**Locating a target value of substitution energy among tungsten-doped crystals that contain silicon**

Which of 13 tungsten-doped crystals that contain silicon has a substitution energy of 1.101 eV within 0.030 eV? To answer this, candidates were calculated one after another using PBEsol as implemented in VASP. For reference, the values of distance to the site's neighbours obtained in earlier calculations are summarised below for all candidates.

```
candidate   crystal structure                     defect  mean distance to neighbours (Å)
TaNbSi2                  Pmm2  W-doped, cell of 32 atoms                            2.805
TiMoSi4                  F222  W-doped, cell of 36 atoms                            2.649
Ti5Si3               P6_3/mcm  W-doped, cell of 32 atoms                            2.584
TiTaSi4                  Amm2  W-doped, cell of 30 atoms                            2.679
Zr3Ti2Si3            P6_3/mcm  W-doped, cell of 32 atoms                            2.672
TiVSi4                 P2_1/m  W-doped, cell of 24 atoms                            2.649
HfTaMoSi6                  P2  W-doped, cell of 36 atoms                            2.676
Ti3V2Si3             P6_3/mcm  W-doped, cell of 32 atoms                            2.558
MoSiGe                   I4mm  W-doped, cell of 27 atoms                            2.655
NbSiC2                   P3m1  W-doped, cell of 32 atoms                            2.013
Zr4Co7Si6               Im-3m  W-doped, cell of 34 atoms                            2.674
ZrTiSi2Ge2                 P2  W-doped, cell of 24 atoms                            2.727
TaNbSi4                    P2  W-doped, cell of 36 atoms                            2.672
```

The choice of the next candidate draws on earlier results for tungsten-doped crystals that contain silicon, in which a larger distance to the site's neighbours was mostly accompanied by a higher substitution energy.

For W-doped TiTaSi4, taken first, the result is 1.207 eV. This is too high, so a crystal with a smaller distance to the site's neighbours was chosen next: W-doped TiVSi4, with a distance to the site's neighbours of 2.649 Å. It gives 1.120 eV. This crystal meets the requirement, and no further candidates were examined.